## Zr2SnPbO6 (Pmm2): strain along [010] under uniaxial stress required for a specified minimum direct gap

The task is to find the strain along [010] under uniaxial stress at which the minimum direct gap of Zr2SnPbO6 (Pmm2) reaches 2.729 eV, within 0.007 eV. Each run is an HSE06@PBE calculation in GPAW. These calculations start from structures relaxed with another method, PBE. Runs are available only at the following settings: -0.75, 0, +0.75 and +1.5 %.

Starting at +1.5 %, the run returns 2.632 eV. Only settings on one side of the first run remain, since that run sat at the end of the range and fell below the target. Running +0.75 % gives 2.681 eV. Drawing a straight line through the last two results puts the target near +0.02 %. The next run uses 0 % and gives 2.725 eV. The result matches the target 2.729 eV within the tolerance, so no further runs are needed.